This section determines the biaxial strain in the (0001) plane at which ZnTe (wurtzite) has a volume per atom of 29.735 Å³, to within 0.100 Å³, using r2SCAN calculations in GPAW. Only a fixed set of settings could be run, namely -1.5, 0, +1.5 and +3 %.

A first run at 0 % resulted in 28.349 Å³. The last result was too low, and because stretching a crystal usually gives it more volume, the following run used +1.5 %. It returned 29.003 Å³. A linear estimate from the last two results puts the target near +3.2 %. I used the closest available setting, +3 %, which gave 29.666 Å³. With this value inside the tolerance, I ended the search, having made three runs.